Calculations with PBEsol, run in VASP 6.6.1, were used to find the strain along [111] under uniaxial stress that brings the maximum zone-centre phonon frequency without LO shift of AlN (rock salt) to 456 cm⁻¹, allowing a deviation of 2 cm⁻¹. Calculations for this entry are available only at -1, 0, +1 and +2 %.

The first run, at −1 %, gives 477 cm⁻¹. Too high at the extreme setting, so the next run moves inward. At +1 % the result is 456 cm⁻¹. This meets the target of 456 cm⁻¹ within the tolerance, and the search is complete.